At which biaxial strain in the (11-20) plane does the minimum direct gap of LaCuO2 (R-3m) reach 2.834 eV, within 0.010 eV? Calculations with MS1 in VASP answer this. Before these calculations, the structures had been relaxed with HSE06. Only the values -3, -1.5, 0, +1.5 and +3 % can be sampled in the calculations.

We start at 0 %. The result is 2.928 eV.

This is too high. One run does not show which way to go, so a second run is made at −3 %. It gives 2.711 eV.

The last two runs, joined by a straight line, point to about −1.3 %. At −1.5 %, the nearest available setting, the result is 2.831 eV.

This value is close enough to the target. The search is complete after three runs.